This search looks for the pressure that brings the density of BiSe (rock salt) to 8.51 g/cm³ within 0.03 g/cm³. All runs use PBE in VASP 6.6.1. For now, the runs are limited to the settings 0, 1, 2 and 3 GPa.

The first run, at 3 GPa, gives 8.59 g/cm³.

So far the result is too high. It is known that pressure raises the density. Following this, the search moves to 1 GPa and obtains 8.32 g/cm³.

Following a linear estimate from the last two results, the target lies near 2.4 GPa, so the next run is at 2 GPa. It gives 8.46 g/cm³.

The search ends without a setting that meets the tolerance. Results for the neighbouring settings 2 GPa and 3 GPa bracket 8.51 g/cm³, yet both miss it. Closest is 2 GPa, with 8.46 g/cm³, and linear interpolation places the target near 2.4 GPa.